The question is which biaxial strain in the (010) plane gives CaH2 (Pnma) a maximum zone-centre phonon frequency without LO shift of 1141.8 cm⁻¹, within a tolerance of 1.0 cm⁻¹. Each step is a calculation with PBE, carried out in the unnamed code. Because runs can only be performed at -2.4, -1.6, -0.8 and 0 %, the question comes down to choosing among these settings.

The search begins at -0.8 %, where the result is 1131.8 cm⁻¹. Too low, then. With just one result there is no telling which way to turn, so the search tries 0 % next and obtains 1121.7 cm⁻¹. On a linear estimate, the target lies at about -1.59 %. The nearest setting that can be used is -1.6 %, and it gives 1141.7 cm⁻¹. That falls inside the tolerance, which brings the search to a close.